We want to find the biaxial strain in the plane normal to [001] at which SnO (P4/nmm) attains a band gap of 0.32 eV, to within 0.02 eV. This is done with a series of calculations using PBE+D3(BJ) in the unnamed plane-wave code. The settings available for the runs are limited to 0, +1.2, +1.8, +2.4 and +3 %.

The first run, at 0 %, gives 0.00 eV. The first run already used a setting at one end of the available range, and its value came out too low. Only settings on one side of it are therefore left to try, so the search moves on to +1.2 %, which gives 0.18 eV. The linear estimate based on the two most recent runs is about +2.13 %. Since +2.4 % is the nearest setting available, we calculate there and find 0.36 eV. The target lies between the results at +1.2 % and +2.4 %, so the next run is at +1.8 %, between the two. It gives 0.27 eV. No available setting reaches the target. The two neighbouring settings +1.8 % and +2.4 % bracket 0.32 eV, yet both results miss it by more than the tolerance. Of these, +2.4 % comes closest with 0.36 eV, and a linear interpolation places the target at about +2.13 %.